Among 9 crystals with the cubic Laves structure that contain cobalt, we look for one whose Young's modulus equals 253.99 GPa, within 8.00 GPa, calculating one candidate after another with PBEsol in the unnamed plane-wave code.

The table below collects the mean nearest-neighbour distance of the candidates from earlier calculations.

<table>
<tr><th>candidate</th><th>mean nearest-neighbour distance (Å)</th></tr>
<tr><td>Co2Mo</td><td>2.44</td></tr>
<tr><td>ZrCo2</td><td>2.54</td></tr>
<tr><td>MnCo2</td><td>2.44</td></tr>
<tr><td>ThCo2</td><td>2.66</td></tr>
<tr><td>HfCo2</td><td>2.53</td></tr>
<tr><td>ScCo2</td><td>2.53</td></tr>
<tr><td>Co2W</td><td>2.44</td></tr>
<tr><td>NbCo2</td><td>2.48</td></tr>
<tr><td>TaCo2</td><td>2.48</td></tr>
</table>

For crystals with the cubic Laves structure that contain cobalt, earlier results indicate that the mean nearest-neighbour distance and the Young's modulus mostly move in opposite directions. The search therefore picks candidates by their mean nearest-neighbour distance. The first candidate is Co2Mo, with a Young's modulus of 354.74 GPa. This is too high, so the next candidate has a larger mean nearest-neighbour distance: HfCo2, at 2.53 Å. It gives 265.12 GPa. The last two results suggest, by a linear estimate, a mean nearest-neighbour distance of about 2.54 Å, so the next candidate is ZrCo2 (2.54 Å). Its result is 259.21 GPa. This meets the target of 253.99 GPa, and the search stops after three runs.